For W2TeO9 (P4/mmm), the biaxial strain in the (001) plane was varied to bring the density to 6.741 g/cm³, within 0.020 g/cm³. Each run was an r2SCAN calculation in VASP 6.6.1. We were able to run the calculations at -2, -1, 0, +1 and +2 % and at no other settings.

The first run, at 0 %, gave 6.504 g/cm³.

At this point the value was too low. From physics, stretching a crystal usually lowers its density. Following this, −1 % was run next and gave 6.628 g/cm³.

A linear estimate from the last two runs put the target at about −1.9 %. The closest setting available was −2 %, and the run there gave 6.755 g/cm³.

As this was close enough to 6.741 g/cm³, the search was finished.